We look for the pressure that brings the mean nearest-neighbour distance of AlCuAg2 (P4/mmm) to 2.69 Å, to within 0.01 Å, calculating with PBEsol in SIESTA 5.4.2. Calculations were possible only at 0, 4, 8 and 16 GPa.

The search begins at 0 GPa, with a result of 2.75 Å. The value so far is too high. Since pressure usually brings the atoms closer together, the next setting should lie on the side that corrects this, so we try 8 GPa, which gives 2.69 Å. That is close enough to the target of 2.69 Å, and the search stops after two runs.